This search goes through 8 crystals that contain antimony to find one with a band gap of 0.330 eV within 0.070 eV. Candidates are calculated one by one using HSE06 in VASP. We did not relax the structures with the same method. They had already been relaxed with r2SCAN.

The following table gives the known mean atomic mass for each candidate.

| candidate | mean atomic mass (u) |
|---|---|
| LuNiSb (half-Heusler) | 118 |
| Ga8Sb7P (F-43m) | 90 |
| Al2Ga5In3Sb10 (Pm) | 98 |
| La2BeSb2S (P-6m2) | 94 |
| B2SbP (R3m) | 44 |
| In3SbAsP (Pm) | 95 |
| K2BiSbO4 (C2) | 59 |
| MgSb2O6 (Cmmm) | 40 |

Within crystals that contain antimony, earlier results link the two properties. Crystals with a higher mean atomic mass mostly have a smaller band gap, and we pick the next candidate with this in mind.

1. First we calculate B2SbP and get 0.972 eV.
2. We are above the target. The next crystal, K2BiSbO4, has a higher mean atomic mass (59 u) and gives 2.687 eV.
3. The result for K2BiSbO4 breaks the rule of thumb, a reminder that the mean atomic mass is not the only factor. The search continues. To bring the result down, we choose LuNiSb, whose mean atomic mass of 118 u is higher. Its result is 0.388 eV.

That matches the target within the tolerance, and the search ends with this crystal.